This search looked for a crystal among 12 crystals that contain selenium with a bulk modulus of 29.6 GPa, within 0.7 GPa. The bulk modulus was computed one candidate at a time, with PET-OMat-S in UPET.

For each candidate, the volume per atom was known from earlier calculations. The values were as follows.

| candidate | structure | volume per atom (Å³) |
|---|---|---|
| GaCu2AgSe4 | I-42m | 23.0 |
| Pb5TeSe2S2 | R-3m | 29.8 |
| MnCdSe2 | Cm | 27.8 |
| Zn8Te3Se4S | P3m1 | 25.4 |
| CdPbSe2 | P6_3mc | 31.6 |
| LiNiSe2S2 | P2/m | 18.2 |
| Zn2SnTe2Se | P-3m1 | 25.0 |
| ZnCd4Te2Se2S | Cm | 30.0 |
| Zn4CdSe3S2 | I-4m2 | 23.3 |
| Pb4Se3S | Pm-3m | 29.3 |
| Ni2SeS | R3m | 14.9 |
| In2CuAgSe4 | Aem2 | 27.3 |

For crystals that contain selenium, earlier results had shown that a larger volume per atom mostly went with a lower bulk modulus. The next candidate was chosen with this in mind. The search began with Pb5TeSe2S2. Its bulk modulus came out as 45.5 GPa. The value was too high. The next candidate therefore had a larger volume per atom: CdPbSe2, with 31.6 Å³, which gave 30.1 GPa. This crystal was therefore the one sought, found after two runs.